The question now is at which thickness of a film with (0001) faces the surface energy of MoSi2 (P6_222) reaches 2.017 J/m², to within 0.006 J/m². I answer it with PET-MAD-S 1.6 calculations in UPET. Keep in mind that the only settings I am able to compute are 4.4, 6.6, 8.8 and 11 Å.

I begin at 11 Å, which gives 1.885 J/m². My first run used a setting at one end of the range, and the value came out too low. That leaves settings on one side only, so I try 6.6 Å next, which gives 2.016 J/m². That is within the tolerance, so I stop here.